In this exercise we look among 11 crystals that contain gallium for one with an effective hole mass of 0.40 mₑ, within 0.02 mₑ. The effective hole mass is calculated for one candidate at a time with r2SCAN in the unnamed code.

The following table shows the band gap for each candidate, as obtained in earlier calculations.

```
candidate	band gap (eV)
Sc2AlGaN4 (Cm)	1.411
AlGa2Ag3Se6 (C2)	0.635
LiGaSeS (I2_12_12_1)	3.149
Y5GaN6 (P-6m2)	1.377
AlGa3B2P6 (Cm)	1.162
GaInGeO4 (R3m)	1.570
YSc8Ga2InN12 (C2/m)	0.829
AlGa2In2N5 (I-4m2)	1.227
Ga2BP3 (Imm2)	1.040
Zn2GaNO2 (Cmc2_1)	1.573
GaInCdSe4 (I-4)	1.661
```

For crystals that contain gallium, earlier results suggest that a larger band gap mostly goes with a larger effective hole mass. This trend helps us decide which candidate to try next.

The calculation for AlGa2Ag3Se6, our first candidate, yields 0.26 mₑ. Since we are below the target, the next candidate should have a larger band gap. We choose YSc8Ga2InN12, whose band gap is 0.829 eV, and get 0.40 mₑ. The search among the crystals is complete, since this one meets the target of 0.40 mₑ.